Target for this search: an ionisation energy of 5.755 eV, within 0.100 eV, among 10 films with (100) faces. The candidates are calculated one by one with PBEsol in CP2K 2026.2. The geometries were not relaxed in these calculations but taken from an earlier relaxation with HSE06. The table below lists the band gap of the candidates, taken from previous calculations.

```
candidate	crystal structure	film	band gap (eV)
CdHg2Se2S(100)	Cmc2_1	6.4 Å	1.5
TaZn2N3(100)	Cmc2_1	9.7 Å	2.3
Zn2GeSnAs4(100)	I-4	14.4 Å	0.5
Cd4HgTe4Se(100)	Imm2	6.8 Å	1.4
Ba2Cu2O3(100)	C2/m	12.9 Å	1.7
TeO2(100)	P2_12_12_1	6.4 Å	2.6
ZnCd4Te4Se(100)	I-4m2	4.5 Å	1.9
HfO2(100)	P2_1/c	10.0 Å	3.7
SrAlGaSe4(100)	P4/nbm	11.5 Å	2.0
Sr3SiO(100)	Pnma	7.1 Å	0.3
```

For films with (100) faces, previous results indicate that the ionisation energy is mostly higher when the band gap is larger. This is used to order the candidates.

The search began with Zn2GeSnAs4(100). Its ionisation energy came out as 4.840 eV. Too low. Following the rule of thumb, CdHg2Se2S(100) was chosen next for its larger band gap of 1.5 eV, and it gave 5.773 eV. This identifies the crystal in question, and no further candidates were examined.